# Crystals of 5 elements and their longitudinal speeds of sound: finding a match

Let's find which of 10 crystals of 5 elements reaches a longitudinal speed of sound of 5.0 km/s, within 0.1 km/s. The longitudinal speed of sound of each candidate comes from r2SCAN in the unnamed plane-wave code, one at a time. Earlier calculations give us the mean nearest-neighbour distance for each candidate. They are collected here:

```
candidate              mean nearest-neighbour distance (Å)
AlGaIn2AsP3 (Cm)                                     2.440
BaCaAlRuO6 (F-43m)                                   2.086
Ga4Cu2P2SeS3 (C2)                                    2.320
Sr3TaGa3Si2O14 (P321)                                1.835
Ta2V2Si4As3P (I4mm)                                  2.545
BaSrCa2Sb2O (Imm2)                                   2.800
YAlGaInO6 (R3)                                       1.965
In4Cu4Te3SeS4 (P1)                                   2.414
AlB2SbAsP (Cm)                                       2.151
Ga2CuAgTe3Se (P1)                                    2.527
```

We can lean on what is known for crystals of 5 elements. There, those with a larger mean nearest-neighbour distance have mostly shown a lower longitudinal speed of sound, and this guides the choice.

1. We start with Ga2CuAgTe3Se, and its longitudinal speed of sound comes out at 3.8 km/s.
2. The result is below the target, so we pick a crystal with a smaller mean nearest-neighbour distance, namely Ga4Cu2P2SeS3 at 2.320 Å, and get 5.6 km/s.
3. A straight line through the last two results puts the target at a mean nearest-neighbour distance of about 2.389 Å. Of the crystals left, In4Cu4Te3SeS4 comes nearest with 2.414 Å, and it gives 4.1 km/s.

So where does that leave us? Going by the results so far and the rule we used to steer the search, the crystal we want should have a mean nearest-neighbour distance somewhere between 2.320 Å and 2.414 Å. None of the candidates we haven't tried yet falls in that window. The closest we got was Ga4Cu2P2SeS3, at 5.6 km/s, so after three runs this is where the search ends without a match.